For ZnS (zinc blende), we look for the share of S replaced by Br that brings the distance to the site's neighbours to 2.31 Å, allowing a tolerance of 0.03 Å. Each run is a PBEsol calculation in VASP. We are restricted here to a fixed set of settings, namely 0, 6.25, 12.5 and 25 %.

We begin at 25 %, which gives 2.88 Å.

Too high at the first, end-of-range setting. That leaves settings on one side only. The next, 12.5 %, gives 2.74 Å.

The last step went the right way but not far enough, so we go further, to 6.25 %. This gives 2.64 Å.

That step helped, though not enough, so we continue to 0 %. The result there is 2.32 Å.

The value at 0 %, 2.32 Å, lies within the tolerance, and we stop here after four runs.